**Tuning the minimum direct gap of Mg2Cd3Te4S (Cm) by strain along [010] under uniaxial stress**

The question is which strain along [010] under uniaxial stress gives Mg2Cd3Te4S (Cm) a minimum direct gap of 0.93 eV, allowing a deviation of 0.01 eV. I answer it with SIESTA, at the LDA level. The structures used here had been relaxed beforehand with PBE, not with the method of the calculations themselves. The available settings are limited to -2.4, -1.6, -0.8 and 0 %. No other settings can be run.

The first run, at 0 %, gives 0.99 eV. I began at an extreme setting, and the value came out too high. That leaves the settings on a single side, and of these I take -0.8 % next. The result is 0.96 eV. A straight line through the last two runs reaches the target at about -1.60 %. The nearest setting available is -1.6 %, which gives 0.92 eV. This result lies close enough to 0.93 eV, and the search ends after three runs.